Calculations with PET-OMat-S in UPET 0.3.1, made for one candidate at a time, are to find which of 10 crystals of four elements has a volume per atom of 14.2 Å³, within 0.8 Å³.

The candidates and their known mean atomic masses are as follows.

| candidate | structure | mean atomic mass (u) |
|---|---|---|
| SrCeAlO4 | I4mm | 46 |
| Y4AlGaSb6 | Pm | 99 |
| Zn4Hg2SeS5 | P3m1 | 75 |
| SrLi2Nb2O7 | I4/mmm | 33 |
| K2CdSe2O6 | R-3m | 40 |
| SnPbSeO2 | P4/mmm | 87 |
| ZrVSnC | P3m1 | 68 |
| Li2TaVO6 | R3 | 34 |
| Al3InBi3As | Cm | 112 |
| NaLiBi2Te4 | Pmma | 120 |

Among crystals of four elements, a higher mean atomic mass has mostly gone together with a larger volume per atom in earlier results, and the choice of candidates follows this trend.

The first candidate is Al3InBi3As, whose volume per atom comes out as 32.2 Å³.

The value exceeds the target, so the search moves to a lower mean atomic mass, taking SrCeAlO4 (46 u). Its result is 12.7 Å³.

To raise the value, a crystal with a higher mean atomic mass is needed. ZrVSnC, with 68 u, gives 19.5 Å³.

After three runs, the search closes without a crystal of the required kind. The rule applied throughout, together with the values obtained, points to a mean atomic mass between 46 u and 68 u, yet no remaining candidate lies in that range. Of the computed crystals, SrCeAlO4 comes nearest, with 12.7 Å³.